Which of these 12 films with (111) faces that contain rhodium reaches a work function of 4.85 eV, to within 0.05 eV? To find out, we run PBEsol calculations in VASP, one crystal after another.

Each candidate's mean nearest-neighbour distance is known from previous calculations and is listed below.

```
candidate       crystal structure                     film  mean nearest-neighbour distance (Å)
Au2Rh3(111)                     –  11 Å, Au at the surface                                2.650
Al3Rh(111)             Cu3Au type                   17.7 Å                                2.635
Pt2Rh3(111)                     –  11 Å, Pt at the surface                                2.651
Ti2Al3Rh3(111)                  –   9 Å, Rh at the surface                                2.555
Rh2P(111)            antifluorite                   12.7 Å                                2.363
Rh3Ir2(111)                     –  11 Å, Ir at the surface                                2.656
Ni2Rh3(111)                     –  11 Å, Ni at the surface                                2.549
Co2Rh3(111)                     –  11 Å, Co at the surface                                2.535
Cu2Rh3(111)                     –  11 Å, Cu at the surface                                2.598
Rh2Ir3(111)                     –  11 Å, Rh at the surface                                2.668
Rh(111)                         –  11 Å, Rh at the surface                                2.644
Pd2Rh3(111)                     –  11 Å, Pd at the surface                                2.651
```

In earlier results for films with (111) faces that contain rhodium, the work function was mostly larger where the mean nearest-neighbour distance was larger. We use that to pick the next candidate. We start with Pt2Rh3(111), which gives 5.66 eV. Too high, so we pick a candidate with a smaller mean nearest-neighbour distance. Co2Rh3(111) has 2.535 Å and gives 4.82 eV. The result lies within the tolerance, which makes this crystal the answer.